**A beginner's guide to choosing among crystals that contain indium by band gap**

We want to find, among 14 crystals that contain indium, a crystal with a band gap of 2.460 eV, allowing 0.100 eV either way. The band gap is calculated for one candidate after another with r2SCAN in GPAW. The structures used here were relaxed beforehand with PBEsol, another method.

Each candidate's mean atomic mass is known in advance and appears in the table.

<table>
<tr><th>candidate</th><th>structure</th><th>mean atomic mass (u)</th></tr>
<tr><td>In4AsN3</td><td>P-43m</td><td>72.03</td></tr>
<tr><td>Ga2InSbAs2</td><td>P3m1</td><td>87.64</td></tr>
<tr><td>AlGaIn5BP8</td><td>Pm</td><td>58.09</td></tr>
<tr><td>AlGa2In2As5</td><td>P1</td><td>77.07</td></tr>
<tr><td>NbInS2</td><td>P-6m2</td><td>67.96</td></tr>
<tr><td>Lu2InSbO6</td><td>R3</td><td>68.25</td></tr>
<tr><td>MnInNi2</td><td>Heusler</td><td>71.79</td></tr>
<tr><td>InAuSe2</td><td>P3m1</td><td>117.43</td></tr>
<tr><td>YAl2InO6</td><td>R3</td><td>35.37</td></tr>
<tr><td>AlGaIn2O6</td><td>P-6m2</td><td>42.23</td></tr>
<tr><td>Hf2In2O7</td><td>C2/m</td><td>63.51</td></tr>
<tr><td>MgGaInO4</td><td>Imma</td><td>38.98</td></tr>
<tr><td>ScGaIn2N4</td><td>P-42m</td><td>50.04</td></tr>
<tr><td>GaInCu2Te4</td><td>I-4</td><td>102.75</td></tr>
</table>

A useful pattern from earlier results: among crystals that contain indium, a higher mean atomic mass mostly comes with a smaller band gap. We will use this as a guide.

The first candidate is MgGaInO4, and its band gap comes out as 2.872 eV. We are above the target, so we go to AlGaIn2O6, whose mean atomic mass of 42.23 u is higher. This gives 2.509 eV. This lies within the tolerance, so the search ends with this crystal.